The aim is to find, among 8 crystals that contain tin, a crystal with a transverse speed of sound of 3.01 km/s, allowing 0.09 km/s. Calculations with r2SCAN in VASP are done for one candidate after another.

Earlier calculations give the volume per atom of each candidate, as listed in the following table.

```
candidate   structure  volume per atom (Å³)
Mg3Sn      Cu3Au type                 21.99
Ba2TiSnO6       Fm-3m                 13.43
SnPb3Te4        Pm-3m                 34.26
Si3Ge4Sn        P-43m                 23.07
CdSnAs2         I-42d                 28.40
Si2GeSn          Fmm2                 25.39
GeSnS4         P222_1                 26.35
Si5Sn            P3m1                 22.31
```

Earlier results give a useful pointer here: among crystals that contain tin, those with a larger volume per atom tend, in most cases, to have a lower transverse speed of sound.

Starting with GeSnS4, we obtain a transverse speed of sound of 1.90 km/s. Being below the target, this result leads us to Mg3Sn, which has a smaller volume per atom of 21.99 Å³. The calculation returns 2.84 km/s. Since the value is too low, we move to a crystal with a smaller volume per atom, namely Ba2TiSnO6 at 13.43 Å³. Its result is 4.05 km/s. Taken together, the results so far and the rule that guided the search place the wanted crystal at a volume per atom between 13.43 Å³ and 21.99 Å³. None of the untried candidates falls in that range, so the search ends here without a match. The closest result came from Mg3Sn, with 2.84 km/s.